Here is the question. At which strain along [001] under uniaxial stress does the mean nearest-neighbour distance of Sr2TiSnO6 (I4/m) reach 2.1232 Å, within 0.0004 Å? We answer it with SevenNet-l3i5 calculations in SevenNet. Nothing between the listed points is computed. The available settings are 0, +1, +2 and +3 %.

First try: 0 %. That gives 2.1176 Å. The value came out too low. What we know is that stretching a crystal usually moves its atoms apart. So +1 % is the sensible next step. It gives 2.1200 Å. From a straight line through the last two runs, the target sits at roughly +2.3 %. Running at +2 %, the closest option, gives 2.1229 Å. This meets the target 2.1232 Å within the tolerance. No more runs are needed.